## Matching a chosen shear modulus within crystals that contain tin

We are looking for a crystal with a shear modulus of 106.82 GPa, give or take 4.00 GPa, among 12 crystals that contain tin. Each candidate is calculated in turn with SevenNet-0+D3(BJ), using SevenNet.

Values of volume per atom already calculated for the candidates:

```json
[
  {"candidate": "TiSnS4", "structure": "P3m1", "volume per atom (Å³)": 20.54},
  {"candidate": "Zn2GeSnO6", "structure": "C2/m", "volume per atom (Å³)": 11.56},
  {"candidate": "Sn3Se4S2", "structure": "P-1", "volume per atom (Å³)": 24.13},
  {"candidate": "Zr2SiSnO8", "structure": "Cmm2", "volume per atom (Å³)": 11.53},
  {"candidate": "LiSn2BiO6", "structure": "P4/mmm", "volume per atom (Å³)": 13.24},
  {"candidate": "Sn3Se2S4", "structure": "C2/m", "volume per atom (Å³)": 23.65},
  {"candidate": "Si2GeSnO8", "structure": "C2", "volume per atom (Å³)": 14.79},
  {"candidate": "Be2SiSnN4", "structure": "Ama2", "volume per atom (Å³)": 9.58},
  {"candidate": "ZrHf2SnS8", "structure": "I-42m", "volume per atom (Å³)": 20.20},
  {"candidate": "ZnSnO3", "structure": "C2/m", "volume per atom (Å³)": 12.90},
  {"candidate": "SnSiO4", "structure": "Pmmm", "volume per atom (Å³)": 10.19},
  {"candidate": "TiNiSn", "structure": "half-Heusler", "volume per atom (Å³)": 16.88}
]
```

The choice is steered by earlier results for crystals that contain tin, in which volume per atom and shear modulus mostly move in opposite directions, a larger volume per atom going with a lower shear modulus.

Starting with Zr2SiSnO8: 93.82 GPa. Below target, hence a candidate with a smaller volume per atom: Be2SiSnN4, with 9.58 Å³, giving 108.92 GPa. This crystal meets the target of 106.82 GPa, so no further candidates need checking.